Search over strain along [010] under uniaxial stress for a wanted density of Nb2IrRuO8 (Cmmm)

The aim was to find the strain along [010] under uniaxial stress at which the density of Nb2IrRuO8 (Cmmm) reached 7.108 g/cm³, within 0.010 g/cm³. Calculations with SevenNet-0 in SevenNet 0.13.0 were used to answer this. The workflow allowed runs at -3, -1.5, 0, +1.5 and +3 % and at no other settings.

The first run, at 0 %, gave 7.233 g/cm³.

The run left the value too high. As stretching a crystal usually lowers its density, the setting was moved to +1.5 %, and the result was 7.169 g/cm³.

Following a straight line through the last two points, the target was expected at about +2.9 %. The next run, at +3 %, gave 7.107 g/cm³.

With the result within the tolerance around the target of 7.108 g/cm³, the search was complete after three runs.